Looking among 10 crystals of space group Pm for a refractive index of 2.28 within 0.03. Refractive index is calculated for one candidate at a time, with PBEsol in the unnamed plane-wave code. Earlier calculations give the minimum direct gap of each candidate:

\begin{tabular}{lr}
\hline
candidate & minimum direct gap (eV) \\
\hline
Si3GeSn2N8 & 1.93 \\
Mg4ClF7 & 4.30 \\
Mg4TeS3 & 2.04 \\
Al7GaP8 & 1.73 \\
Al5In3N8 & 1.59 \\
HfSi3Ge2N8 & 2.64 \\
ZrSi7C8 & 1.73 \\
Si5GeN8 & 4.14 \\
Al5Ga3N8 & 3.16 \\
Si7SnC8 & 1.49 \\
\hline
\end{tabular}

In earlier results for crystals of space group Pm, the refractive index is mostly lower when the minimum direct gap is larger. This is used to pick candidates.

Run 1 is Al7GaP8, with refractive index at 2.94. The result is too high, so Al5Ga3N8 follows, its minimum direct gap larger at 3.16 eV. Result 2.24. That is too low, so the next candidate has a smaller minimum direct gap: HfSi3Ge2N8, with 2.64 eV. It gives 2.28. This crystal lies within tolerance of the target, and the search is complete.